Matching a wanted longitudinal speed of sound within a set of crystals of three elements

To find a crystal with a longitudinal speed of sound of 2.270 km/s, within 0.300 km/s, among 10 crystals of three elements, we calculate the longitudinal speed of sound of the candidates one by one, with PET-OMAD-S in UPET 0.3.1.

The following table lists the mean nearest-neighbour distance for each candidate, taken from earlier calculations.

| candidate | structure | mean nearest-neighbour distance (Å) |
|---|---|---|
| BaCd2Sb2 | P-3m1 | 2.99 |
| B4P3N | Cm | 1.78 |
| YAsO4 | I4_1/a | 1.83 |
| B3PN2 | I-4m2 | 1.66 |
| BaSr3S4 | Pm-3m | 3.04 |
| B3SbAs2 | Imm2 | 2.09 |
| TaNbSb2 | Imm2 | 2.77 |
| YNi2Si2 | I4/mmm | 2.43 |
| Rb2IBr | P4/mmm | 3.55 |
| RuTeSe | Pmn2_1 | 2.51 |

Among crystals of three elements, a larger mean nearest-neighbour distance has mostly gone with a lower longitudinal speed of sound in earlier results. We use this to decide which candidate to try.

For BaSr3S4, the first candidate, the longitudinal speed of sound is 4.772 km/s. The result exceeds the target. Next comes Rb2IBr, with a larger mean nearest-neighbour distance of 3.55 Å, and it gives 2.401 km/s. So this is the crystal in question, and no further candidates need to be checked.